## Finding the biaxial strain in the (001) plane that gives Rb2Se (antifluorite) the wanted density

For Rb2Se (antifluorite), we search for the biaxial strain in the (001) plane that gives a density of 3.248 g/cm³, within 0.007 g/cm³. Each run uses PET-MAD-S 1.6 in UPET 0.3.1. We can run the calculations only at -1.2, 0, +1.2 and +2.4 %.

We start at 0 % and get 3.199 g/cm³.

So far the result is too low. We know that stretching a crystal usually lowers its density, so the next run uses -1.2 % and gives 3.252 g/cm³.

This meets the target of 3.248 g/cm³ within the tolerance, which ends the search after two runs.

Exactly 3.248 g/cm³ would come at about -1.11 %, by interpolation between the runs.